This search looks for a shear modulus of 16 GPa, within 1 GPa, among 8 crystals that contain mercury. Each candidate is calculated in turn, using Stillinger-Weber in LAMMPS.

For each candidate, the mean nearest-neighbour distance is known from earlier calculations. The table shows these values.

| candidate | structure | mean nearest-neighbour distance (Å) |
|---|---|---|
| ZnCd2HgSe4 | Cm | 2.5407 |
| Cd4HgTe2Se3 | Cm | 2.6630 |
| Zn2CdHg7Te10 | P1 | 2.7365 |
| CdHg2Te3 | Cm | 2.7984 |
| Hg6Se5S | R3 | 2.5933 |
| ZnCd2HgTe4 | Cm | 2.7231 |
| ZnCd2HgS4 | Cm | 2.4312 |
| Cd3HgTe3Se | Cm | 2.7166 |

In earlier results for crystals that contain mercury, the mean nearest-neighbour distance and the shear modulus mostly move in opposite directions. A larger mean nearest-neighbour distance points to a lower shear modulus. This guides the search.

We start with Hg6Se5S. It gives 20 GPa.

Too high. We pick a candidate with a larger mean nearest-neighbour distance, Cd4HgTe2Se3 (2.6630 Å). The result is 23 GPa.

The result for Cd4HgTe2Se3 does not follow the rule of thumb. So mean nearest-neighbour distance does not explain everything. The search continues. Since the result is too high, the next candidate has a larger mean nearest-neighbour distance. CdHg2Te3 (2.7984 Å) gives 16 GPa.

The search is complete. This is the crystal it was looking for.